This entry records the search for the biaxial strain in the (100) plane at which the band gap of SiGeN2O (Cc) reaches 3.654 eV, within 0.010 eV. Each run is a PBE calculation performed in VASP. Calculations are available only at the following settings: 0, +0.5, +1 and +1.5 %.

The initial setting is +1.5 %, and the corresponding result is 3.455 eV. At the extreme setting used first, the value was too low. This leaves only the settings on one side to be tried. The run at +1 % gives 3.529 eV. The straight line defined by the last two runs meets the target at approximately +0.16 %. The next run is therefore made at 0 %, the nearest available setting, giving 3.655 eV. This is close enough to the target of 3.654 eV to satisfy the tolerance. The search therefore ends, having required three runs.